We search 10 crystals of space group Pm-3m for a bulk modulus of 94.3 GPa, within 3.0 GPa, calculating one candidate at a time with PET-OMAD-S in UPET 0.3.1. From earlier calculations, the volume per atom of each candidate is already known, and the values are listed below.

```
candidate	volume per atom (Å³)
Ca3ZnO4	12.640
Ti3InGe	20.364
Na4IF3	19.958
Sr3CaSe4	28.723
Sr3MgSe4	27.858
Y4SbP3	23.791
Sr3CaS4	25.620
Ba3CdF8	17.671
HfTa3C4	11.201
Sr3CaO4	16.066
```

Earlier results for crystals of space group Pm-3m show that those with a larger volume per atom mostly have a lower bulk modulus, and we use this to guide the choice of the next candidate. The search starts with Sr3CaS4, for which the result is 53.4 GPa. Since the result is below the target, we turn to a crystal with a smaller volume per atom, namely Y4SbP3 (23.791 Å³). It gives 89.7 GPa. The result is too low, so we pick Ti3InGe, which has a smaller volume per atom of 20.364 Å³. Its calculation gives 96.5 GPa. We have therefore found the crystal in question and can stop here.